Target: a maximum zone-centre phonon frequency without LO shift of 640.2 cm⁻¹ for Al2GaN3 (Immm), within 3.0 cm⁻¹. Calculations with PBE in VASP search over biaxial strain in the (001) plane. Runs can be made at -2, -1, 0, +1 and +2 % and at no other settings.

A first calculation at 0 % yields 629.8 cm⁻¹. That is too low, and one run does not show which way to go. A second run at +2 % gives 611.4 cm⁻¹. The last two runs, joined by a straight line, point to about -1.1 %. -1 % is the closest available and gives 638.8 cm⁻¹. This is within tolerance of the target, 640.2 cm⁻¹, and the search ends after three runs.